The goal is an electronic permittivity of 2.26, within 0.10. There are 10 crystals of two elements to choose from, and each is calculated with PBE in Quantum ESPRESSO 7.5 only when needed.

Earlier calculations give the band gap of each candidate, listed in the table below.

\begin{tabular}{lrr}
\hline
candidate & structure & band gap (eV) \\
\hline
MgC2 & I4/mmm & 1.764 \\
RbCl & rock salt & 4.846 \\
LiH & rock salt & 2.985 \\
MgTe & zinc blende & 2.329 \\
KH & rock salt & 3.435 \\
RbH & rock salt & 2.921 \\
MgSe & rock salt & 1.759 \\
NaH & rock salt & 3.760 \\
SiO2 & C2/c & 5.617 \\
ZrO2 & P4\_2/nmc & 4.041 \\
\hline
\end{tabular}

Earlier results for crystals of two elements show that those with a larger band gap mostly have a lower electronic permittivity, and this guides the choice.

We start with ZrO2. Its electronic permittivity comes out as 5.47. The result is too high, so the search moves to a larger band gap. For SiO2, with 5.617 eV, the value is 2.21. That is within the tolerance, so this crystal is the answer, found after two runs.